Among 12 crystals that contain scandium, we seek a density of 4.2 g/cm³, allowing a deviation of 0.1 g/cm³. Calculations with MACE-MPA-0 in MACE 0.3.16 proceed one candidate at a time.

Each candidate comes with a known mean atomic mass, listed here.

```
candidate         mean atomic mass (u)
YSc3GaN5 (I4mm)                     36
LaScTe (P4/nmm)                    104
Sr4ScNbO8 (C2/m)                    44
Sc2TiPbO6 (R32)                     44
YScGa2O6 (R3)                       37
Sc5BN6 (R32)                        27
LaYSc2O6 (P-3m1)                    41
ScInCu2O4 (P2/m)                    44
YScAl2N4 (Cmmm)                     30
ScGaCu2O4 (C2/m)                    38
Sc4CN3 (Pm-3m)                      29
MgScAu6 (P-6m2)                    156
```

For crystals that contain scandium, previous results indicate that mean atomic mass and density mostly rise together, so that a higher mean atomic mass points to a higher density. This serves as a guide in the search.

For YScAl2N4, our first candidate, the calculation yields 4.5 g/cm³. We are above the target and move to Sc5BN6, whose mean atomic mass of 27 u is lower. This gives 3.5 g/cm³. We are below the target and move to Sc4CN3, whose mean atomic mass of 29 u is higher. This gives 4.0 g/cm³. After three runs, the search ends without a match. The results so far, together with the rule that guides the search, place the wanted crystal at a mean atomic mass between 29 u and 30 u, but none of the untried candidates falls in that range. The closest result belongs to Sc4CN3, at 4.0 g/cm³.